Worked example: which biaxial strain in the (0001) plane yields the wanted volume per atom for PbSb2O6 (P-31m)

We want the biaxial strain in the (0001) plane at which PbSb2O6 (P-31m) has a volume per atom of 14.080 Å³. A deviation of up to 0.030 Å³ is acceptable. The calculations use LDA in CP2K. Runs are possible only at the settings -4.5, -3, -1.5 and 0 %.

At 0 %, the calculation gives 14.308 Å³. Physics helps here: stretching a crystal usually gives it more volume. The current value is too high. So we move to -3 %. Its result is 13.976 Å³. From the last two points, a straight line predicts the target at roughly -2.1 %. We choose -1.5 %, which is closest. The result is 14.151 Å³. The results for -3 % and -1.5 % lie on either side of 14.080 Å³. These two settings are neighbours. Neither is within the tolerance. We therefore keep -1.5 %, whose result is 14.151 Å³. The target would be reached at about -2.1 % on a straight line between them.